Search among 11 crystals of space group P-3m1 for a formation energy of -0.4543 eV/atom, within 0.1000 eV/atom. Method: SevenNet-l3i5 in SevenNet 0.13.0, one candidate per run.

The mean nearest-neighbour distance of each candidate is known from earlier calculations:

| candidate | mean nearest-neighbour distance (Å) |
|---|---|
| Ba2SrTi3O9 | 2.165 |
| CoRu | 2.539 |
| Li2MnN2 | 1.966 |
| MnPtSe2 | 2.661 |
| Fe3Co2Ni | 2.395 |
| NiCu2PdSn4 | 2.607 |
| BaSr2Ti3O9 | 2.145 |
| ScAl2InO6 | 1.941 |
| ZrCrN2 | 2.158 |
| CoNi2Si6 | 2.310 |
| BaSr2Hf3O9 | 2.241 |

Guide for the choice: in earlier results on crystals of space group P-3m1, those with a larger mean nearest-neighbour distance mostly had a higher formation energy.

Candidate 1, BaSr2Ti3O9: formation energy -3.1192 eV/atom. Below target. NiCu2PdSn4, whose mean nearest-neighbour distance is larger at 2.607 Å, gives -0.2080 eV/atom. A straight line through the last two results puts the target at a mean nearest-neighbour distance of about 2.568 Å. Nearest among those left: CoRu (2.539 Å), giving 0.0553 eV/atom. CoRu moves the value away from the target. The rule of thumb fails here, and mean nearest-neighbour distance is not the only factor. The search continues. A candidate with a smaller mean nearest-neighbour distance should bring the value down. The next one is Fe3Co2Ni, whose mean nearest-neighbour distance is 2.395 Å, and it gives -0.0556 eV/atom. Above target. CoNi2Si6, whose mean nearest-neighbour distance is smaller at 2.310 Å, gives -0.4240 eV/atom. This is the crystal that was sought. The search ends.